The task: find the pressure that gives La2CoPdSi4 (Amm2) a lattice parameter b of 3.846 Å, within 0.004 Å. We use MACE-MPA-0 in MACE 0.3.16. Only the settings 0, 4, 8 and 16 GPa are available for a run, and the search stays within them.

The search begins at 0 GPa, which gives 3.919 Å.

At this point the value is too high. The next run uses 8 GPa, because pressure usually shortens the lattice parameters, and it gives 3.876 Å.

A linear estimate from the last two runs puts the target near 13.6 GPa. We run the nearest available setting, 16 GPa, and obtain 3.847 Å.

This meets the target of 3.846 Å within the tolerance, after three runs in total.

We now gather the runs described so far into one table, keeping the order in which they are carried out.

| pressure (GPa) | b (Å) |
|---|---|
| 0 | 3.919 |
| 8 | 3.876 |
| 16 | 3.847 |